Target: a shortest interatomic distance of 1.929 Å for Ga2O3 (corundum), within 0.003 Å. Calculations with PBE in the unnamed code search over isotropic strain. Only the settings -3, -2.25, -1.5, -0.75 and 0 % are available for runs.

Run one: 0 %, with 1.952 Å.
The current value is too high. As stretching the lattice lengthens the bonds, the search steps to −1.5 % and obtains 1.923 Å.
One side of the target is at −1.5 %, the other at 0 %. The run at −0.75 %, between them, gives 1.937 Å.
Between the neighbouring settings −1.5 % and −0.75 % the result passes 1.929 Å, yet neither result is within tolerance. Closest: −1.5 %, with 1.923 Å. Interpolating linearly gives about −1.18 %.